Among 15 crystals that contain nitrogen, we search for a minimum direct gap of 1.263 eV, with a tolerance of 0.200 eV. The minimum direct gap is calculated for one candidate after another, with PBEsol+D3(BJ) in SIESTA. The crystal structures were relaxed with PBEsol before these calculations. Below is the known mean atomic mass for each candidate.

\begin{tabular}{lrr}
\hline
candidate & structure & mean atomic mass (u) \\
\hline
InAlN2 & Cm & 42 \\
InAlN2 & Pna2\_1 & 42 \\
Al2GaN3 & Cmc2\_1 & 28 \\
ZnSiN2 & R-3m & 30 \\
Ge3N4 & P6\_3/m & 39 \\
Si3Ge3N8 & P-6 & 30 \\
Al2GaP2N & I-4m2 & 33 \\
AlN & wurtzite & 20 \\
NaN3 & R-3m & 16 \\
Si2GeN4 & Cc & 26 \\
Al5InN6 & P3m1 & 28 \\
Al3AsPN & Imm2 & 33 \\
InAlN2 & P3m1 & 42 \\
InAlN2 & I-42d & 42 \\
SrLi4N2 & I4\_1/amd & 20 \\
\hline
\end{tabular}

Earlier results for crystals that contain nitrogen show a trend. Those with a higher mean atomic mass mostly have a smaller minimum direct gap. I used this to choose the next candidate.

We start with Si2GeN4. The result is 3.375 eV. The value is too high, so the next crystal needs a higher mean atomic mass. We try Ge3N4 (39 u) and get 1.959 eV. This is too high. So we pick a crystal with a higher mean atomic mass: InAlN2 (Cm), with 42 u. It gives 1.232 eV. That matches the target of 1.263 eV within the tolerance. The search ends with this crystal.